A search for a given Young's modulus among crystals of space group Pmm2 that contain platinum

In this exercise, the Young's modulus of 10 crystals of space group Pmm2 that contain platinum is calculated one at a time with SevenNet-l3i5 in SevenNet until one comes within 6 GPa of 42 GPa.

From earlier calculations, the formation energy is already known for each candidate:

| candidate | formation energy (eV/atom) |
|---|---|
| Cu3Pt3SnSb | −0.1835 |
| MnCoPd3Pt3 | −0.1670 |
| Fe2Ni2Pd3Pt | −0.0999 |
| Pt4PbBi2Sb | −0.3188 |
| MnCoNiPt | −0.0844 |
| PtIrW2 | −0.2989 |
| FeNi2Pt | −0.1250 |
| Ga2Cd3Pt3 | −0.2912 |
| ZnCoPdPt | −0.2072 |
| Fe3CoNi5Pt3 | −0.1367 |

Among crystals of space group Pmm2 that contain platinum, earlier results show that a higher formation energy mostly goes with a higher Young's modulus. We use this to choose the next candidate. Starting with Fe2Ni2Pd3Pt, the result is 172 GPa. Since the result is too high, we pick a crystal with a lower formation energy, namely Ga2Cd3Pt3 (−0.2912 eV/atom), and get 44 GPa. Here the search ends, since this is the crystal we wanted.